## Share of Zn replaced by Cu required for a target lattice parameter b in Zn4Te2SeS (Amm2)

A target lattice parameter b of 8.3773 Å, with a tolerance of 0.0200 Å, is set for Zn4Te2SeS (Amm2). The required share of Zn replaced by Cu is located by calculations with PBE in CP2K. Runs are possible only at the following settings: 0, 6.25, 12.5 and 25 %.

The initial calculation is performed at 25 % and yields 8.0665 Å. The first run was made at one end of the available settings, and its value was too low. Only settings on one side remain, so 6.25 % was run next. It gave 8.2863 Å. The direction of the last step was correct, though not sufficient. At 0 %, further along, 8.3804 Å is obtained. With this, 8.3773 Å is reached within the tolerance, and no further setting is tried. An interpolation between the runs gives about 0.21 % for exactly 8.3773 Å.